**Search of crystals that contain indium for a given maximum zone-centre phonon frequency without LO shift**

Search across 16 crystals that contain indium. Target maximum zone-centre phonon frequency without LO shift: 187.19 cm⁻¹ ± 20.00 cm⁻¹. Each candidate is run with PBEsol in SIESTA 5.4.2. Earlier calculations supply bulk modulus for all candidates, listed below.

| candidate | bulk modulus (GPa) |
|---|---|
| InAs (wurtzite) | 56.2 |
| Sc5InN6 (P4/mmm) | 204.3 |
| AgInTe2 (P-4m2) | 48.2 |
| InCuSeS (Pmm2) | 70.5 |
| LiInTe2 (I-42d) | 26.7 |
| YScInN3 (I4mm) | 173.9 |
| InAgO (C2/c) | 56.5 |
| InPS4 (I-4) | 27.3 |
| AlInO3 (R-3c) | 199.4 |
| KInSn (half-Heusler) | 26.1 |
| ScInN2 (R-3m) | 191.1 |
| In2Cd (antifluorite) | 43.0 |
| GaInAs2 (P3m1) | 59.7 |
| GaInSb2 (C222) | 57.9 |
| AlInO3 (R32) | 194.3 |
| ScInN2 (P4/mmm) | 188.2 |

Among crystals that contain indium, earlier results link a higher bulk modulus to a higher maximum zone-centre phonon frequency without LO shift in most cases. The search uses this to pick the next candidate. Starting with InAgO, the maximum zone-centre phonon frequency without LO shift comes out as 439.50 cm⁻¹. Result too high. Next candidate KInSn, bulk modulus 26.1 GPa, lower than before. Result 167.74 cm⁻¹. That matches the target of 187.19 cm⁻¹, so this crystal is the answer. Search closed after two runs.